## Finding a crystal with a target lattice parameter a among crystals with the wurtzite structure

This search targets a lattice parameter a of 4.23 Å (within 0.05 Å) among 14 crystals with the wurtzite structure. I calculate candidates one by one with LDA in GPAW. I use the known mean atomic mass of the candidates, given below, to guide the search.

| candidate | mean atomic mass (u) |
|---|---|
| ZnS | 48.72 |
| InAs | 94.87 |
| BP | 20.89 |
| InN | 64.41 |
| BeTe | 68.31 |
| AlP | 28.98 |
| InP | 72.90 |
| MgTe | 75.95 |
| ZrAs | 83.07 |
| GeC | 42.32 |
| BeSe | 43.99 |
| LiF | 12.97 |
| GaP | 50.35 |
| AuI | 161.94 |

For crystals with the wurtzite structure, earlier results indicate that the lattice parameter a is mostly larger where the mean atomic mass is higher. This guides my choice.

I start with BeSe, whose lattice parameter a comes out as 3.59 Å. Since the value is too low, the next candidate should have a higher mean atomic mass. I take InAs (94.87 u), which yields 4.24 Å. I therefore take this crystal as the one I was looking for, since its result meets the target within the tolerance. In total I made two runs.